**Exercise: the pressure that gives Al2InF9 (P4/mmm) a chosen density**

At what pressure is the density of Al2InF9 (P4/mmm) equal to 3.453 g/cm³, within 0.008 g/cm³? We answer with LDA runs in CP2K. We may compute the crystal at 0, 1.5, 3 and 6 GPa and at no other setting.

Start at 0 GPa: the result is 3.438 g/cm³. Because pressure raises the density, a result that is too low calls for 3 GPa next. It gives 3.521 g/cm³. Between 0 GPa and 3 GPa the result crosses the target, so the next setting is 1.5 GPa. It gives 3.480 g/cm³. Between 0 GPa and 1.5 GPa the result passes 3.453 g/cm³, but no available setting lies within the tolerance. Best: 0 GPa, giving 3.438 g/cm³. A straight line through the two results gives about 0.5 GPa for 3.453 g/cm³.